Matching a required Fermi velocity within a set of crystals of two elements

For 13 crystals of two elements, the Fermi velocity is calculated with SCAN in GPAW, candidate by candidate, until one reaches 4.756 ×10⁵ m/s within 0.100 ×10⁵ m/s. Before these calculations, all structures had been relaxed with PBE+D3(BJ). For all candidates, the mean atomic mass is known beforehand:

<table>
<tr><th>candidate</th><th>structure</th><th>mean atomic mass (u)</th></tr>
<tr><td>CuI2</td><td>P4/mmm</td><td>105.78</td></tr>
<tr><td>TaS2</td><td>CdI2 type</td><td>81.69</td></tr>
<tr><td>WAs2</td><td>I4/mmm</td><td>111.23</td></tr>
<tr><td>TiTe2</td><td>CdI2 type</td><td>101.02</td></tr>
<tr><td>TiSe2</td><td>CdI2 type</td><td>68.60</td></tr>
<tr><td>WGe2</td><td>I4/mmm</td><td>109.70</td></tr>
<tr><td>NbTe2</td><td>CdI2 type</td><td>116.04</td></tr>
<tr><td>HfTe2</td><td>CdI2 type</td><td>144.56</td></tr>
<tr><td>SnTe2</td><td>CdI2 type</td><td>124.64</td></tr>
<tr><td>TaS2</td><td>R3m</td><td>81.69</td></tr>
<tr><td>PtTe2</td><td>CdI2 type</td><td>150.09</td></tr>
<tr><td>CoI2</td><td>P4/mmm</td><td>104.24</td></tr>
<tr><td>NbS2</td><td>R3m</td><td>52.34</td></tr>
</table>

The choice of candidate follows a trend from earlier results for crystals of two elements: where the mean atomic mass is higher, the Fermi velocity is mostly higher as well.

1. The first candidate is NbTe2, with a Fermi velocity of 4.875 ×10⁵ m/s.
2. With the value too high, WAs2 follows, with a lower mean atomic mass of 111.23 u. It yields 5.830 ×10⁵ m/s.
3. For WAs2, the result moved the wrong way. The mean atomic mass is therefore not the only factor, and the search continues. To lower the result, the search moves to a lower mean atomic mass, choosing CoI2 (104.24 u). Its result is 3.525 ×10⁵ m/s.
4. Linear estimate from the last two results: a mean atomic mass of about 107.97 u. Nearest candidate left: WGe2, with 109.70 u, giving 4.818 ×10⁵ m/s.

This crystal meets the target of 4.756 ×10⁵ m/s, found after four runs.